Here we have 9 crystals of space group P6_3, and we want the one whose volume per atom is 22.2 Å³, within 0.4 Å³. We'll compute volume per atom candidate by candidate with PBE+U in VASP 6.6.1.

What we do know up front is the mean atomic mass of every candidate:

| candidate | mean atomic mass (u) |
|---|---|
| Gd3CuSiS7 | 65.65 |
| Mn4BO7 | 28.55 |
| CsVSiO4 | 39.42 |
| Gd3CuGeS7 | 69.36 |
| MnCr3GeO7 | 32.96 |
| MnFe3GeO7 | 33.92 |
| Gd3CuSnS7 | 73.20 |
| La3FeWO9 | 57.17 |
| Gd3MnAlS7 | 64.84 |

Here's a helpful pattern: among crystals of space group P6_3, the mean atomic mass and the volume per atom tend to rise together. A higher mean atomic mass mostly means a larger volume per atom.

The first candidate is CsVSiO4, which gives 18.3 Å³. Since the result is below the target, we pick La3FeWO9 with its higher mean atomic mass of 57.17 u. That gives 15.2 Å³. So La3FeWO9 took us further from the target, even though mean atomic mass said otherwise. Mean atomic mass is only a rough guide, and the search continues. Since the result is below the target, we pick Gd3CuSnS7 with its higher mean atomic mass of 73.20 u. That gives 22.1 Å³. So the search stops here: this crystal is the one, found after three runs.